# Selection of a crystal with a given maximum gap near the Fermi level from titanium-doped crystals

Sought is a crystal among 13 titanium-doped crystals whose maximum gap near the Fermi level is 1.9 eV (within 0.1 eV). Candidates are calculated one after the other with r2SCAN, using VASP. For reference, distance to the site's neighbours is listed below for all candidates, taken from calculations made earlier.

| candidate | crystal structure | defect | mean distance to neighbours (Å) |
|---|---|---|---|
| PbAs2O6 | P-31m | Ti-doped, cell of 27 atoms | 1.96 |
| Al3As2P | Imm2 | Ti-doped, cell of 30 atoms | 2.49 |
| VCu3S4 | I-42m | Ti-doped, cell of 32 atoms | 2.28 |
| SrBi2O6 | P-31m | Ti-doped, cell of 27 atoms | 1.98 |
| YScF6 | Fm-3m | Ti-doped, cell of 32 atoms | 2.00 |
| InSb | zinc blende | Ti-doped, cell of 32 atoms | 2.74 |
| Hf2SN2 | P-3m1 | Ti-doped, cell of 30 atoms | 2.00 |
| CrF3 | R-3c | Ti-doped, cell of 32 atoms | 1.92 |
| Sr3V2O8 | R-3m | Ti-doped, cell of 26 atoms | 1.80 |
| Sc2AlIn3N6 | P3m1 | Ti-doped, cell of 36 atoms | 2.17 |
| MgSc2S4 | spinel | Ti-doped, cell of 28 atoms | 2.52 |
| YSc5N6 | Pmmm | Ti-doped, cell of 24 atoms | 2.18 |
| GaIn5N6 | P3m1 | Ti-doped, cell of 36 atoms | 1.95 |

The candidates were chosen with the help of a trend seen in earlier results for titanium-doped crystals: where the distance to the site's neighbours is larger, the maximum gap near the Fermi level is mostly smaller.

1. The first candidate is Ti-doped SrBi2O6, for which 1.6 eV is obtained.
2. The value lies below the target, and a candidate with a smaller distance to the site's neighbours is taken: Ti-doped CrF3 (1.92 Å), which gives 1.9 eV.

This crystal is therefore the one that was sought, and the search ends after two runs.